Problem: which of 13 crystals that contain indium has a Fermi velocity of 10.5 ×10⁵ m/s, within 0.3 ×10⁵ m/s? The Fermi velocity is calculated with PBEsol in SIESTA 5.4.2, one candidate at a time. The structures used here are those relaxed with PBE. The following table lists the mean atomic mass of the candidates, which is known beforehand.

| candidate | structure | mean atomic mass (u) |
|---|---|---|
| TiIn | R-3m | 81 |
| TiIn | P4/mmm | 81 |
| InCuAuSb | P3m1 | 124 |
| LuInAu2 | Heusler | 171 |
| MgInNi2 | Heusler | 64 |
| In2Cu | R3m | 98 |
| GaInAsN | P3m1 | 68 |
| InTe | rock salt | 121 |
| In2Au | R3m | 142 |
| GaInAs2 | C2/m | 84 |
| MnInNi2 | Heusler | 72 |
| In2Pd | R3m | 112 |
| InAuSeS | R3m | 106 |

Among crystals that contain indium, a higher mean atomic mass has mostly gone with a higher Fermi velocity in earlier results. The search uses this as a guide. InTe is calculated first and gives 9.5 ×10⁵ m/s. Too low. Next is a crystal with a higher mean atomic mass, namely InCuAuSb (124 u), which gives 9.7 ×10⁵ m/s. Since the value is below the target, we move to a higher mean atomic mass and take In2Au, whose mean atomic mass is 142 u. The result is 10.8 ×10⁵ m/s. This crystal meets the target 10.5 ×10⁵ m/s within the tolerance, so it is the one sought. The search ends after three runs.